Which strain along [0001] under uniaxial stress gives SiGe3 (P-3m1) a mean nearest-neighbour distance of 2.4845 Å, within 0.0004 Å? Each run is a GFN1-xTB calculation in tblite. The available settings are -0.8, 0, +0.8 and +1.6 %, and no runs can be made at other values.

Initial setting +1.6 % gives 2.4878 Å.

Current value: too high. It is known that stretching a crystal usually moves its atoms apart. This points to +0.8 % as the next setting, and it gives 2.4871 Å.

Continuing in the same direction to 0 % gives 2.4843 Å.

That lies close enough to the target of 2.4845 Å, and the search stops here after three runs.

Interpolated, the setting for exactly 2.4845 Å is about +0.057 %.